## Which pressure gives Ta2C (CdI2 type) the wanted c-axis product of resistivity and mean free path

We search for the pressure that brings the c-axis product of resistivity and mean free path of Ta2C (CdI2 type) to 19.580 ×10⁻¹⁶ Ω m², with a tolerance of 0.020 ×10⁻¹⁶ Ω m². Each run uses r2SCAN in the unnamed plane-wave code. Only the settings 0, 3, 6 and 9 GPa are available for runs.

At 0 GPa, the first calculation yields 19.701 ×10⁻¹⁶ Ω m². The first result, taken at an end of the range, was too high. This leaves only one direction open. Running with 3 GPa gives 19.569 ×10⁻¹⁶ Ω m². The value is close enough to the target, so the search ends after two runs. The exact value 19.580 ×10⁻¹⁶ Ω m² would lie at about 2.75 GPa, interpolating between the runs.